Task: tune the biaxial strain in the (010) plane until Ba3SrCu4O8 (Cm) has a density of 5.666 g/cm³, within 0.010 g/cm³. All runs are PBEsol in Quantum ESPRESSO. The available settings are limited to 0, +1, +2 and +3 %, and the answer must be sought among these.

Run 1 at 0 % gives 5.817 g/cm³. With the value too high and knowing that stretching a crystal usually lowers its density, we step over to +1 %. That run gives 5.745 g/cm³. A straight line through the last two runs hits the target at about +2.1 %. The nearest available setting is +2 %, which gives 5.669 g/cm³. This falls within the tolerance of the target, and the search ends after three runs.